## Matching a target band gap across crystals that contain indium

Among 12 crystals that contain indium, we look for a band gap of 0.40 eV, within 0.05 eV. One candidate at a time, PBEsol+D3 calculations in GPAW 26.7.0 give the band gap.

Below, each candidate comes with its known mean atomic mass.

```
candidate             mean atomic mass (u)
In2BiP (P-4m2)                         117
AlIn3O6 (R3)                            47
In2BiSb (P-4m2)                        140
GaIn2AsP2 (Imm2)                        73
Ga3InP4 (P-43m)                         56
InTe (rock salt)                       121
GaInAsP (I2_12_12_1)                    73
InSe (R3m)                              97
AlGaInN3 (P3m1)                         42
InTe (C2/m)                            121
GaInSe2 (P-3m1)                         86
GaInS2 (P-6m2)                          62
```

The choice of candidates follows earlier results for crystals that contain indium, in which those with a higher mean atomic mass mostly show a smaller band gap. The first candidate is GaInS2, and its band gap comes out as 1.03 eV. Too high, so we pick GaInSe2, with a higher mean atomic mass of 86 u, and get 0.42 eV. The search therefore ends with this crystal as the one we are looking for.